Picking from films with (111) faces a crystal with the right surface energy

Here is the search for a surface energy of 0.7 J/m², within 0.1 J/m², among 9 films with (111) faces. The surface energy was calculated for one candidate at a time, with PBE in GPAW.

Earlier calculations already give us the mean nearest-neighbour distance for every candidate, listed here:

| candidate | crystal structure | film | mean nearest-neighbour distance (Å) |
|---|---|---|---|
| Pt(111) | fcc | 6.9 Å | 2.805 |
| Ir2P(111) | antifluorite | 6.5 Å | 2.379 |
| Rb2SnBr6(111) | Fm-3m | 12.7 Å | 2.890 |
| Ti(111) | fcc | 4.7 Å | 2.671 |
| TaCo3(111) | Cu3Au type | 6.3 Å | 2.525 |
| K(111) | bcc | 21.4 Å | 4.468 |
| Pd(111) | fcc | 13.7 Å | 2.783 |
| Rh(111) | fcc | 8.7 Å | 2.687 |
| NiCu2(111) | fluorite | 9.5 Å | 2.350 |

I chose candidates with one trend in mind: in earlier results for films with (111) faces, those with a larger mean nearest-neighbour distance tend to have a lower surface energy.

1. First up was Ti(111), at 1.8 J/m².
2. Being above the target, this pointed towards a larger mean nearest-neighbour distance, so I took Rb2SnBr6(111) next, with a mean nearest-neighbour distance of 2.890 Å, and got 0.0 J/m².
3. A linear estimate based on the last two runs points to a mean nearest-neighbour distance of about 2.805 Å, so I took Pt(111), whose mean nearest-neighbour distance of 2.805 Å is the nearest remaining. It gave 1.6 J/m².

I've come to the end of the search without finding a match. Going by the results so far and the rule we've been searching by, the crystal we want should have a mean nearest-neighbour distance between 2.805 Å and 2.890 Å, but none of the candidates I haven't yet tried falls in that range. Over three runs in all, the nearest I got was Rb2SnBr6(111), at 0.0 J/m².